The task is to pick out, among 12 crystals that contain gallium, one with a Debye temperature of 300.01 K, within 10.00 K. Each candidate is calculated in turn with MACE-MPA-0+D3(BJ) in MACE. The mean atomic mass of all candidates is already available and is shown below.

```
candidate       structure  mean atomic mass (u)
Al4Ga2Sb3AsP2          P1                  62.5
ScAl2GaO6              R3                  26.5
GaAlP2              P-4m2                  39.7
AlGa4Sb5            I-4m2                  91.5
ScGaO3                R3c                  32.5
Ga2InCuO4           P-6m2                  47.7
GaInP2               P3m1                  61.6
ScAl2Ga2In3O12         R3                  38.7
Zn2Al3GaO8             Cm                  29.2
GaIn3P4              Amm2                  67.3
ScZnGaO4             Imma                  34.9
LuAlGa2O6              Cm                  43.7
```

In earlier calculations on crystals that contain gallium, a higher mean atomic mass has mostly been accompanied by a lower Debye temperature, which gives the search a sensible direction.

To start with, GaInP2 is calculated and gives 317.74 K.

That is too high, so the next candidate should have a higher mean atomic mass: Al4Ga2Sb3AsP2, with 62.5 u. It gives 319.81 K.

With Al4Ga2Sb3AsP2, the value went the wrong way, which shows that the mean atomic mass is not the only thing that matters. Even so, the search carries on. Being too high, the result points towards a higher mean atomic mass, so GaIn3P4 is tried next. Its mean atomic mass is 67.3 u, and it yields 303.02 K.

That falls inside the tolerance, so this is the crystal the search set out to find.